## Band gap of Mg3BN3 (P4/mmm) as a function of strain along [001] under uniaxial stress

For Mg3BN3 (P4/mmm), the strain along [001] under uniaxial stress is varied until the band gap lies within 0.02 eV of 2.02 eV. The band gap at each setting is calculated with evGW0@r2SCAN in VASP. The structures had been relaxed with HSE06 before these calculations. Runs are available only at 0, +0.5, +1 and +1.5 %.

Run 1 at +1 %: 2.07 eV. The value exceeds the target. With a single point the direction is unknown, so the next run is at +1.5 %, giving 2.10 eV. From the last two runs, a straight line places the target at roughly +0.17 %, so the nearest available setting, 0 %, is run next and gives 1.95 eV. A linear estimate from the last two runs puts the target near +0.70 %. The closest setting available is +0.5 %, and it yields 1.99 eV. No setting meets the target. The neighbours +0.5 % and +1 % bracket 2.02 eV without either falling within the tolerance. +0.5 % comes closest, at 1.99 eV, and linear interpolation places the target near +0.69 %.